Search among crystals of space group R3 for a target maximum zone-centre phonon frequency without LO shift

r2SCAN calculations in the unnamed code are run one candidate at a time to find which of 12 crystals of space group R3 has a maximum zone-centre phonon frequency without LO shift of 756.9 cm⁻¹, within 5.0 cm⁻¹.

Each candidate's volume per atom, known from earlier calculations, is given in the following table.

```
candidate  volume per atom (Å³)
MgHfAl2O6                 9.703
TiZn2PbO6                11.218
ScIn3O6                  12.495
Ru4Si3Ge                 13.341
MgZnSn2O6                11.346
Al3BiO6                   9.984
TiZn2GeO6                 9.846
AlGa5N6                  11.209
ZrTiZn2O6                10.935
Sc2AlInO6                11.079
Mg2GeSnO6                10.282
Sc2AlBiO6                11.904
```

In earlier results for crystals of space group R3, crystals with a larger volume per atom mostly show a lower maximum zone-centre phonon frequency without LO shift, and the candidates are chosen accordingly.

Starting with Sc2AlBiO6, the maximum zone-centre phonon frequency without LO shift comes out as 661.0 cm⁻¹.

Since the result is too low, ZrTiZn2O6 is chosen for its smaller volume per atom (10.935 Å³). It gives 755.6 cm⁻¹.

Here the result falls within the tolerance, identifying this crystal as the one looked for.